The aim of this search is the strain along [010] under uniaxial stress that brings the mean nearest-neighbour distance of Sc2InN3 (Immm) to 2.238 Å within 0.001 Å. All runs use PBE in VASP. Runs are possible only at -3, -2, -1 and 0 %, so the answer has to come from these settings.

My first calculation was at 0 %. The result is 2.248 Å.
The value so far was too high. Since stretching a crystal usually moves its atoms apart, I moved to -2 %, on the side this points to, and obtained 2.238 Å.
This is within the tolerance, so I stopped the search after two runs.